At which biaxial strain in the (001) plane does the density of YSc2InN4 (P2/m) reach 5.65 g/cm³, within 0.01 g/cm³? We answer this with PBEsol calculations in CP2K. Only the settings 0, +1.2, +2.4 and +3.6 % are available for runs.

Starting at 0 % gives 5.85 g/cm³. The value so far is too high. Since stretching a crystal usually lowers its density, the next run uses +2.4 %. It gives 5.65 g/cm³. The value is close enough to the target, so the search ends after two runs.